Which of 9 films that contain oxygen has an electron affinity of 3.28 eV, within 0.08 eV? To answer this, the candidates are calculated one at a time with vdW-DF in SIESTA 5.4.2. The structures used here come from an earlier relaxation with PBE. The following table collects known values. It lists the band gap of each candidate, as found in earlier calculations.

\begin{tabular}{lrrr}
\hline
candidate & crystal structure & film & band gap (eV) \\
\hline
MgGeO3(001) & C2/c & 7.7 Å & 1.6 \\
Ba2CaMoO6(110) & Fm-3m & 12.0 Å & 2.0 \\
Al2O3(0001) & R-3c & 6.6 Å & 5.1 \\
BiVO4(110) & I4\_1/amd & 7.8 Å & 2.2 \\
LiTaO3(11-20) & R3c & 10.4 Å & 3.4 \\
TiO2(001) & rutile & 5.9 Å & 2.7 \\
V2Cd2O7(110) & C2/m & 16.6 Å & 2.6 \\
PbSbAsO6(11-20) & P312 & 7.8 Å & 2.4 \\
AlGaO3(100) & C2/m & 17.7 Å & 3.1 \\
\hline
\end{tabular}

The choice is guided by earlier results. For films that contain oxygen, those with a larger band gap mostly show a smaller electron affinity.

First, V2Cd2O7(110) is calculated. The result is 4.60 eV.

The value is too high. So the search moves to a larger band gap. The next candidate is AlGaO3(100) (3.1 eV), which gives 3.93 eV.

By a linear estimate, the target needs a band gap of about 3.6 eV. Among the remaining crystals, LiTaO3(11-20) is closest (3.4 eV). It gives 3.31 eV.

This crystal fits. Three runs were made in all.